To find the biaxial strain in the (010) plane at which ZrTiPb2O6 (Pmm2) has a volume per atom of 13.71 Å³ (within 0.02 Å³), I ran PBEsol calculations in VASP. Only 0, +0.75, +1.5 and +2.25 % are available as settings for the runs.

At 0 %, the first calculation gives 13.58 Å³. So far the value is too low. The next setting follows from the fact that stretching a crystal usually gives it more volume, which points to +0.75 %. Its result is 13.72 Å³. That is within the tolerance, so the search stops here.